Question: which of 9 films with (100) faces that contain sulfur reaches a surface energy of 0.468 J/m², within 0.007 J/m²? I compute candidates one by one using PET-OMat-S+D3(BJ) in UPET 0.3.1.

Earlier calculations give the mean nearest-neighbour distance of each candidate:

| candidate | crystal structure | film | mean nearest-neighbour distance (Å) |
|---|---|---|---|
| CdHgS2(100) | Pca2_1 | 10.8 Å | 2.489 |
| ZnCd2S3(100) | C2 | 12.0 Å | 2.379 |
| RuS2(100) | Pnnm | 4.5 Å | 2.172 |
| MgCd4TeS4(100) | I-4m2 | 4.3 Å | 2.479 |
| Ag2S(100) | Cmcm | 4.6 Å | 2.396 |
| Zn2SeS(100) | Pmn2_1 | 3.9 Å | 2.301 |
| ZnCd2SeS2(100) | Imm2 | 8.1 Å | 2.394 |
| AgAuS(100) | Cmcm | 4.5 Å | 2.357 |
| ZnHg2TeS2(100) | Imm2 | 6.4 Å | 2.441 |

Earlier results for films with (100) faces that contain sulfur show that those with a larger mean nearest-neighbour distance mostly have a lower surface energy. I use this to guide the choice.

I start with Zn2SeS(100), which gives 0.479 J/m². Above the target, so the next candidate should have a larger mean nearest-neighbour distance. AgAuS(100), at 2.357 Å, gives 0.473 J/m². This crystal fits the requirement. Search complete.